At what shear strain between [001] and [110] does the minimum direct gap of ZnTe (zinc blende) reach 1.748 eV, to within 0.009 eV? We answer this with r2SCAN+D3(BJ)-ATM calculations in the unnamed plane-wave code. Calculations are available only at 0, +1.5, +3 and +4.5 %, so the answer has to be one of these settings.

A first calculation at 0 % yields 1.861 eV. Starting from the end of the range gave a value that was too high. That leaves settings on one side only. With +3 % the result is 1.750 eV. We have thus reached 1.748 eV within the tolerance, and the search finishes here.